Our aim was to find a candidate among 9 sheets that contain boron with an ionisation energy within 0.1 eV of 5.4 eV. The calculations were done one crystal at a time in CP2K 2026.2 with LDA. We start from the mean nearest-neighbour distances of the candidates, which were calculated before:

| candidate | form | mean nearest-neighbour distance (Å) |
|---|---|---|
| AlBAs2 | single layer | 2.0359 |
| BAs | single layer | 1.9258 |
| AlBN2 | single layer | 1.5236 |
| AlBP2 | single layer | 1.9479 |
| BN | 4 layers | 1.4374 |
| AlB3N4 | single layer | 1.4860 |
| BP | single layer | 1.8339 |
| AlBSb2 | single layer | 2.2327 |
| B4P3N | single layer | 1.6330 |

To pick candidates, we used a trend from earlier results for sheets that contain boron. There, a larger mean nearest-neighbour distance mostly comes with a lower ionisation energy.

1. The first candidate is AlBN2, and its ionisation energy comes out as 5.6 eV.
2. This is too high, so next we tried a crystal with a larger mean nearest-neighbour distance: B4P3N, whose mean nearest-neighbour distance is 1.6330 Å. It gives 5.6 eV.
3. The value is above the target, so we picked BP, which has a larger mean nearest-neighbour distance (1.8339 Å). Its result is 5.4 eV.

This matches 5.4 eV within the tolerance, so the search is over.